### The band gap across crystals of space group Cm that contain sulfur and the search for a chosen value

Among 12 crystals of space group Cm that contain sulfur, the search is for a crystal with a band gap of 1.419 eV, within 0.100 eV, and the candidates are taken one by one and calculated with r2SCAN using GPAW 26.7.0. Already known for each candidate is the mean atomic mass, which the following table lists.

```json
[
  {"candidate": "Li2AsPS6", "mean atomic mass (u)": 31},
  {"candidate": "CdCu2SiSeS3", "mean atomic mass (u)": 55},
  {"candidate": "Hf5Se3S", "mean atomic mass (u)": 129},
  {"candidate": "Ti5Se3S", "mean atomic mass (u)": 56},
  {"candidate": "Mg2ZnCdSe2S2", "mean atomic mass (u)": 56},
  {"candidate": "Mg5PbTeSe4S", "mean atomic mass (u)": 67},
  {"candidate": "Mg5PbSe4S2", "mean atomic mass (u)": 59},
  {"candidate": "Mg3ZnSe2S2", "mean atomic mass (u)": 45},
  {"candidate": "MgZnCd2S4", "mean atomic mass (u)": 55},
  {"candidate": "Mg3CdSe2S2", "mean atomic mass (u)": 51},
  {"candidate": "Mg3HgSe2S2", "mean atomic mass (u)": 62},
  {"candidate": "Sn2Sb2Te3S2", "mean atomic mass (u)": 103}
]
```

For crystals of space group Cm that contain sulfur, earlier results indicate that a higher mean atomic mass mostly comes with a smaller band gap. This relation is used to direct the search.

The first crystal calculated is MgZnCd2S4, which gives 2.142 eV. The result lies above the target, so the next candidate should have a higher mean atomic mass. This is Mg5PbTeSe4S, whose mean atomic mass is 67 u, and it yields 1.845 eV. The result is too high, so a candidate with a higher mean atomic mass is needed, and Sn2Sb2Te3S2, at 103 u, gives 0.227 eV. After three runs, the search ends without a match. Taken together with the rule that guided the selection, the results so far place the wanted crystal at a mean atomic mass between 67 u and 103 u, yet none of the candidates still untried falls within that interval. The closest result obtained was that of Mg5PbTeSe4S, at 1.845 eV.